Screening crystals that contain magnesium for a specified band gap

This record addresses the following question: which of 9 crystals that contain magnesium has a band gap of 2.67 eV, within 0.06 eV? The band gap is calculated for one candidate at a time with rev-vdW-DF2 in VASP. Before the present calculations, each structure was relaxed with r2SCAN. The following table gives the known mean atomic mass for all candidates.

| candidate | structure | mean atomic mass (u) |
|---|---|---|
| MgGeP2 | I-42d | 39.72 |
| MgGa2O4 | R3m | 32.54 |
| LuMg2TaO6 | P4/mmm | 50.05 |
| MgGeSb2 | I-42d | 85.11 |
| YMg2TaO6 | P4/mmm | 41.45 |
| MgZn2Te3 | Cm | 89.64 |
| MgPbSeS | P4/mmm | 85.63 |
| MgHg4Te4Se | I-4 | 141.60 |
| MgZn5Te5S | P3m1 | 85.11 |

Earlier results for crystals that contain magnesium show that those with a higher mean atomic mass mostly have a smaller band gap. This guides the choice of the next candidate.

1. The first calculation, for MgHg4Te4Se, yields 0.00 eV.
2. This result is too low. A crystal with a lower mean atomic mass is therefore next. This is MgGeP2, with a mean atomic mass of 39.72 u. It gives 1.42 eV.
3. Too low, so the search moves to a lower mean atomic mass. MgGa2O4, with 32.54 u, gives 2.63 eV.

The result is close enough to 2.67 eV, so this is the crystal that was looked for. The search took three runs.